The search seeks, among 13 crystals that contain magnesium, one with a minimum direct gap of 2.8 eV to within 0.2 eV, calculating each candidate in turn with PBE in the unnamed plane-wave code. The volume per atom of each candidate, known from earlier calculations, is listed below.

```
candidate    structure  volume per atom (Å³)
Mg2Zn2Te3Se        R3m                  30.0
Mg2SiGeO6           R3                   9.6
Mg4Cd3O7          R-3m                  11.3
MgZn2O3          P-3m1                  10.0
Mg2HfSiO6           R3                  10.3
Li2MgNb2O7      I4/mmm                  11.8
MgCd4Te4S           Cm                  33.6
Mg3Cd2O5          Immm                  11.3
MgZn3Se2S2        P3m1                  22.6
Mg6ZnO7           R-3m                   9.7
SrMgF4          Cmc2_1                  14.0
MgCd2O3           P3m1                  15.3
MgWO4             P2/c                  11.3
```

In earlier results for crystals that contain magnesium, those with a larger volume per atom mostly showed a smaller minimum direct gap. Candidates are chosen with this in mind. Calculation begins with Mg6ZnO7, whose minimum direct gap is 3.3 eV. Too high, so the search turns to a larger volume per atom, choosing Mg4Cd3O7 (11.3 Å³), which gives 0.7 eV. The last two results, joined by a straight line, point to a volume per atom near 10.0 Å³. Among those left, MgZn2O3 at 10.0 Å³ is closest, and it gives 1.7 eV. No untried candidate has a volume per atom between 9.7 Å³ and 10.0 Å³, the interval in which the sought crystal is expected to lie according to the results so far and the rule guiding the search. The search therefore closed with Mg6ZnO7 as the closest case, at 3.3 eV.